Among 9 crystals that contain sulfur, one with a minimum direct gap of 2.07 eV is wanted. Results within 0.05 eV count as a match. The minimum direct gap comes from PBE0@PBE calculations in GPAW, done for one candidate after another. The crystal structures had been relaxed with PBE before these calculations.

Each candidate has a known mean atomic mass. These values are given below.

| candidate | structure | mean atomic mass (u) |
|---|---|---|
| NaLiNbPS6 | R3 | 34.62 |
| Zn8Te3Se3S2 | Pm | 75.43 |
| BeS | zinc blende | 20.54 |
| SnS2 | Fd-3m | 60.94 |
| Zn2SeS | P-4m2 | 60.45 |
| NbAu3Se3S | R3m | 119.10 |
| Sr2Zr2S3O3 | Pmmm | 50.19 |
| Nb2Pd3S8 | Pbam | 58.58 |
| Zn3SO2 | Cmc2_1 | 43.37 |

The choice of candidate follows earlier results. For crystals that contain sulfur, the minimum direct gap mostly falls as the mean atomic mass rises.

The first crystal to be calculated is Nb2Pd3S8. It gives 2.19 eV. The value lies above the target. A crystal with a higher mean atomic mass is therefore next. This is Zn2SeS, at 60.45 u. The result is 3.26 eV. For Zn2SeS, the value went further from the target. This does not fit the rule of thumb. The mean atomic mass alone does not decide the result. I continued the search. Since the value is too high, the search moves to a higher mean atomic mass. The next candidate is Zn8Te3Se3S2, with 75.43 u. It gives 2.04 eV. The result lies within the tolerance. This crystal is the answer, found after three runs.